Searching among crystals that contain barium for a target mean nearest-neighbour distance

Using PET-OMAD-S in UPET 0.3.1, we calculate the mean nearest-neighbour distance of 15 crystals that contain barium one by one until a value of 3.150 Å, within 0.040 Å, is found.

Each candidate's mean atomic mass is available beforehand and is shown below.

| candidate | mean atomic mass (u) |
|---|---|
| BaPd2SbP (Cmm2) | 100.6 |
| BaZrSe3 (Pnma) | 93.1 |
| BaCaPI (Pmm2) | 83.8 |
| Ba2SnTe4 (I4/mmm) | 129.1 |
| BaMg4Si3 (P4/mmm) | 39.9 |
| BaCl2 (Pnma) | 69.4 |
| Ba2YTi3O8 (P4/mmm) | 45.4 |
| BaTaO3 (cubic perovskite) | 73.3 |
| Ba2TlPCl2 (P-6m2) | 96.8 |
| Ba2ZnMoO6 (Fm-3m) | 53.2 |
| Ba3Li (Fm-3m) | 104.7 |
| BaCl2 (fluorite) | 69.4 |
| Ba3W2O9 (R-3c) | 66.0 |
| Ba2SnO4 (I4/mmm) | 65.3 |
| Ba3AgN (P6_3/mmc) | 106.8 |

Earlier results for crystals that contain barium show a tendency for the mean nearest-neighbour distance to be larger when the mean atomic mass is higher. This is used to guide the selection.

A first calculation for BaCl2 (Pnma) yields 3.087 Å.

The result lies below the target. Moving to a higher mean atomic mass, we calculate BaCaPI (mean atomic mass 83.8 u) and find 2.900 Å.

The calculation for BaCaPI does not follow the rule of thumb, since the result moves away from the target. Other factors besides the mean atomic mass matter, so we continue. Since the result is too low, the next candidate should have a higher mean atomic mass. We choose Ba2TlPCl2, with 96.8 u, and obtain 3.190 Å.

This crystal matches the target of 3.150 Å within the tolerance and is the one that was looked for.